A prescribed volume per atom for TiPdSi2 (P2_1/m) and the pressure required to reach it

Calculations with PBEsol, performed with GPAW 26.7.0, are used to establish at which pressure the volume per atom of TiPdSi2 (P2_1/m) comes to 13.971 Å³ within 0.040 Å³. The settings open to calculation are restricted to 0, 3, 6 and 9 GPa.

A value of 14.737 Å³ results from the first run, at 0 GPa. The value obtained so far is too high. Since pressure lowers the volume per atom, the next run is made at 3 GPa, which gives 14.456 Å³. A straight line through the last two runs reaches the target at about 8.2 GPa. The nearest available setting is 9 GPa, which gives 13.961 Å³. The deviation from the target of 13.971 Å³ is within the tolerance, so the search stops here, after three runs in all.

For reference, the runs are summarised below in the sequence in which they were made.

```
pressure (GPa),volume per atom (Å³)
0,14.737
3,14.456
9,13.961
```